I searched 15 crystals that contain rubidium for a formation energy of −1.038 eV/atom, allowing 0.090 eV/atom either way, calculating one candidate at a time with SevenNet-l3i5 in SevenNet 0.13.0.

Here are the candidates with their volume per atom, as found in earlier calculations:

```
candidate          structure  volume per atom (Å³)
Rb2TaNbO6               Pmm2                 14.10
Rb2TeCl6               Fm-3m                 32.69
Rb2AgSbBr6             Fm-3m                 36.01
RbBrF6                   R-3                 16.81
RbHf2AlS5O              Amm2                 23.24
CsRbFe4As4              Cmmm                 21.37
RbInBP2HO9               P-1                 12.99
RbKZn2F6               Fm-3m                 14.37
RbTiCuN2               P-4m2                 17.64
Rb2Zr2O5              P4/mmm                 17.35
RbKMg2F6              P4/mmm                 13.70
RbO3                  I4/mcm                 19.99
RbPbI3      cubic perovskite                 51.41
RbNaO6                  I222                 16.92
CsRbZrCl6              F-43m                 33.36
```

Among crystals that contain rubidium, the earlier calculations mostly pair a larger volume per atom with a higher formation energy. I applied this rule only to crystals that contain rubidium when choosing the next candidate.

First I calculated Rb2TaNbO6 and got −2.467 eV/atom. The result was below the target, so the next run was Rb2TeCl6, with its larger volume per atom of 32.69 Å³. It gave −1.325 eV/atom. A straight line through the last two results puts the target at a volume per atom of about 37.36 Å³. Of the candidates left, Rb2AgSbBr6 comes nearest with 36.01 Å³, and it gave −1.134 eV/atom. Since the result was too low, the next candidate needed a larger volume per atom. I chose RbPbI3, with 51.41 Å³, and got −1.064 eV/atom. That matches the target of −1.038 eV/atom within the tolerance, which makes this crystal the one sought. The search took four runs.